Our goal is to find, among 15 crystals of two elements, a crystal with a transverse speed of sound of 5.02 km/s, to within 0.20 km/s. The transverse speed of sound is calculated with rVV10 in VASP 6.6.1, one candidate at a time.

The table below gives the mean atomic mass of each candidate, which we know in advance.

```
candidate           mean atomic mass (u)
GeSe (NiAs type)                   75.80
GeTe (R3m)                        100.11
La3In (Cu3Au type)                132.89
LaN (rock salt)                    76.46
VC (rock salt)                     31.48
PdTe2 (Pa-3)                      120.54
InAg3 (Cu3Au type)                109.61
GeSe (rock salt)                   75.80
HfO2 (I4_1/amd)                    70.16
MoTe2 (Pa-3)                      117.05
PdSe2 (Pa-3)                       88.12
SnO2 (I4_1/amd)                    50.24
TiC (rock salt)                    29.94
TaC (rock salt)                    96.48
HfC (rock salt)                    95.25
```

We can use a trend from earlier results: among crystals of two elements, when the mean atomic mass goes up, the transverse speed of sound mostly goes down. So when the transverse speed of sound should be lower, we pick a candidate whose mean atomic mass is higher. Starting with HfO2, the transverse speed of sound is 2.43 km/s. This is below the target. The next crystal is TiC, whose mean atomic mass of 29.94 u is lower. It gives 6.02 km/s. If we draw a straight line through the last two points, the target sits near a mean atomic mass of 41.14 u. The nearest remaining candidate is SnO2, at 50.24 u, which gives 2.79 km/s. From the last two results, a straight line says we need a mean atomic mass of roughly 36.22 u. Among the remaining crystals, VC is nearest with 31.48 u. Its result is 5.95 km/s. Here is where the search stops. The rule that guided us, together with everything computed so far, puts the mean atomic mass we need somewhere between 31.48 u and 50.24 u, and none of the remaining candidates lies in that range. The nearest result came from VC, with 5.95 km/s, compared with the target of 5.02 km/s.